**Searching crystals of space group P2/m for a given density of states near the Fermi level**

The task is to find, among 8 crystals of space group P2/m, a crystal whose density of states near the Fermi level is 0.18 states/eV per atom within 0.01 states/eV per atom. I run WC in FLEUR for one candidate after another. All calculations start from structures relaxed with another method, PBE+D3(BJ).

For each candidate I already have the mean atomic mass, shown in the table below.

| candidate | mean atomic mass (u) |
|---|---|
| NbAlBi2Cl2 | 101.5 |
| ZrSnSe4 | 87.6 |
| NbAlAs2Cl2 | 56.8 |
| TiPtTe4 | 125.6 |
| TaSnSe2S2 | 87.0 |
| TiSnS4 | 49.1 |
| NbMoS4 | 52.8 |
| WMoS4 | 68.0 |

For crystals of space group P2/m, a higher mean atomic mass has mostly gone with a higher density of states near the Fermi level in earlier results, and this guides my choice. For NbAlBi2Cl2, the first candidate, I get a density of states near the Fermi level of 0.64 states/eV per atom. The result is above the target. I therefore choose TiSnS4, with a lower mean atomic mass of 49.1 u, and get 0.18 states/eV per atom. It matches the target of 0.18 states/eV per atom within the tolerance, so this is the crystal I was looking for.